We search 16 crystals of three elements for one with an effective hole mass of 0.710 mₑ. A deviation of up to 0.080 mₑ is accepted. Each candidate is calculated in turn with PBEsol in GPAW.

Earlier calculations give the band gap of each candidate. The table lists them.

\begin{tabular}{lrr}
\hline
candidate & structure & band gap (eV) \\
\hline
ZnGa2Te4 & I-4 & 0.934 \\
ScAlO3 & Imma & 3.494 \\
MnCd2S3 & Imm2 & 0.365 \\
Si10Ge5Sn & P1 & 0.359 \\
Zr3Si3N8 & R-3m & 0.974 \\
PbZrO3 & Amm2 & 2.553 \\
HfSiO4 & P-42\_1m & 3.023 \\
ZnIn2Se4 & Ama2 & 0.716 \\
MgZnSe2 & Pmn2\_1 & 1.825 \\
NaCuO & I4/mmm & 1.261 \\
HfSi3O8 & Immm & 3.527 \\
Ga2GeSe & I-42d & 0.316 \\
YAlS3 & R-3c & 1.325 \\
La3NbO7 & Cmcm & 2.857 \\
La2Se2O & P2\_1/c & 2.022 \\
Mg3CdTe4 & Cm & 1.736 \\
\hline
\end{tabular}

Among crystals of three elements, a larger band gap mostly goes with a larger effective hole mass. Earlier results show this. We use it to choose the next candidate.

We start with MnCd2S3. The calculation gives 0.217 mₑ. This is below the target. A larger band gap should help. ZnGa2Te4 has a band gap of 0.934 eV, and its result is 0.191 mₑ. The result for ZnGa2Te4 moved away from the target. This goes against the rule of thumb. So the band gap is not all that counts. The search goes on. Since the result is too low, the next candidate has a larger band gap. It is Mg3CdTe4, whose band gap is 1.736 eV. The calculation gives 0.333 mₑ. The result is too low. The search moves to a larger band gap. The next candidate is La2Se2O, at 2.022 eV. It yields 0.717 mₑ. This is within the tolerance of the target. This crystal is the one we were looking for.